### A scan over the pressure to reach a wanted Drude plasma energy for Cu (fcc)

The question here is at which pressure the Drude plasma energy of Cu (fcc) reaches 9.296 eV, within 0.010 eV. We answer it with PBEsol calculations in Quantum ESPRESSO 7.5. Runs can be done at 0, 3, 6, 9 and 12 GPa, but not at any setting in between or beyond.

We start at 0 GPa and get 9.095 eV. The first run used the setting at one end of the range, and its value came out too low. That leaves only settings on one side, so the next run uses 3 GPa. It gives 9.162 eV. From a straight line through the two latest results, the target should be reached at about 9.0 GPa. Running at 9 GPa, the nearest option, gives 9.298 eV. That meets the target of 9.296 eV. The search is complete after three runs.